A wanted work function among films that contain germanium: work so far

My aim is a crystal among 9 films that contain germanium with a work function of 4.86 eV, give or take 0.04 eV. I run PBE calculations in Quantum ESPRESSO 7.5 for one candidate after another. I start from earlier calculations, which give the mean nearest-neighbour distance for every candidate:

| candidate | crystal structure | film | mean nearest-neighbour distance (Å) |
|---|---|---|---|
| Zr2Si3Ge(100) | C2 | 4.5 Å | 2.5367 |
| TiGe2(001) | Fddd | 4.4 Å | 2.5988 |
| Y2AlGe2Sn(100) | C2/m | 5.2 Å | 2.9453 |
| LaCu2Ge2(100) | I4/mmm | 6.4 Å | 2.5891 |
| RuGe(110) | CsCl type | 4.3 Å | 2.5968 |
| Mo3Si4Ge2(001) | C2/m | 12.4 Å | 2.5814 |
| NiGe(010) | Pnma | 3.5 Å | 2.3903 |
| WSiGe(100) | I4mm | 4.9 Å | 2.5239 |
| NiPtGe2(100) | Pmn2_1 | 3.6 Å | 2.4917 |

Among films that contain germanium, earlier results show that a larger mean nearest-neighbour distance mostly goes with a smaller work function. I let this guide which candidate to try. Starting with Y2AlGe2Sn(100), I get 3.13 eV for the work function. Since the result is too low, I moved to WSiGe(100), whose mean nearest-neighbour distance is smaller at 2.5239 Å. The result is 4.78 eV. From a linear estimate over the last two runs, the mean nearest-neighbour distance should be about 2.5035 Å. The closest remaining candidate is NiPtGe2(100) at 2.4917 Å, which gives 4.89 eV. This crystal meets the target of 4.86 eV, and I stopped the search here.